### Finding a crystal with a given volume per atom among crystals of space group C2/m

In this exercise, we search 10 crystals of space group C2/m for one with a volume per atom of 13.71 Å³, to within 0.40 Å³. Each candidate is calculated separately with MACE-MPA-0+D3(BJ) in MACE 0.3.16.

For every candidate, the mean atomic mass is known in advance. Here are the values:

| candidate | mean atomic mass (u) |
|---|---|
| InSb2Se4Br | 94.3 |
| Sr2MgB2O6 | 28.8 |
| CdBiS2Br | 93.1 |
| Mg2ZnCdS4 | 44.3 |
| ZrSn2S6 | 57.9 |
| CdCu2SnO4 | 52.8 |
| Hf2PtS6 | 82.7 |
| LaAlAg2O4 | 55.7 |
| Sn3Se4S2 | 81.8 |
| ZrZnO3 | 40.9 |

To choose the next candidate, we use a trend seen in earlier results for crystals of space group C2/m: those with a higher mean atomic mass mostly have a larger volume per atom.

First we calculate LaAlAg2O4 and obtain 14.79 Å³. Since we are above the target, we move to a lower mean atomic mass and try CdCu2SnO4, with a mean atomic mass of 52.8 u. This gives 14.32 Å³. The value is too high, so we choose Mg2ZnCdS4, which has a lower mean atomic mass of 44.3 u. The calculation gives 17.46 Å³. This goes against the rule of thumb: Mg2ZnCdS4 takes us further from the target. Clearly the mean atomic mass is not the only factor, and the search goes on. Since we are above the target, we move to a lower mean atomic mass and try Sr2MgB2O6, with a mean atomic mass of 28.8 u. This gives 11.48 Å³. Drawing a straight line through the last two points, we expect the target at a mean atomic mass of about 34.6 u. We pick ZrZnO3, whose mean atomic mass of 40.9 u is nearest, and get 13.63 Å³. This lies within the tolerance of the target, so we have found our crystal.